The aim is to find which of 12 crystals of space group P4/mmm has a density of 6.6 g/cm³, to within 0.2 g/cm³. The density is calculated for one candidate at a time with PBE in VASP 6.6.1. The candidates are listed below with their mean atomic mass, which is already known.

```
candidate,mean atomic mass (u)
AlIn2N3,50
TiBr,64
CdBr3,88
Nb2PdSe5,86
Ta3As5,115
La2Hf2O,130
Ag3Sb2,113
KSiH,23
Li4PtSb,57
LaF5,39
YTaTe2I,130
Ca2Sn2N,66
```

In earlier results for crystals of space group P4/mmm, those with a higher mean atomic mass have mostly had a higher density. This trend, which holds for crystals of space group P4/mmm, is used to guide the choice.

The search starts with KSiH, which gives 2.1 g/cm³. Since this lies below the target, the next candidate is CdBr3, with a higher mean atomic mass of 88 u. It gives 4.6 g/cm³. The value is below the target. The next candidate has a higher mean atomic mass: Ta3As5, at 115 u, which gives 11.2 g/cm³. This is too high, so a crystal with a lower mean atomic mass is tried next: Ag3Sb2, whose mean atomic mass is 113 u. It gives 6.5 g/cm³. The search is complete after four runs, as this is the crystal sought.